Finding a target lattice parameter a for Cd4HgSe4S (R3m) by varying the pressure

At which pressure does the lattice parameter a of Cd4HgSe4S (R3m) reach 4.307 Å, within 0.010 Å? We answer this with calculations using PBE in SIESTA. Runs are available at 0, 2, 4 and 6 GPa and at no other settings.

The first run, at 2 GPa, gives 4.287 Å. Our current value is too low. Because pressure usually shortens the lattice parameters, the next run uses 0 GPa, and the result is 4.337 Å. This search does not succeed. The neighbouring settings 0 GPa and 2 GPa give results on either side of the target of 4.307 Å, but both are outside the tolerance. The closer result belongs to 2 GPa, at 4.287 Å. Joining the two results with a straight line, we would expect the target at about 1.2 GPa.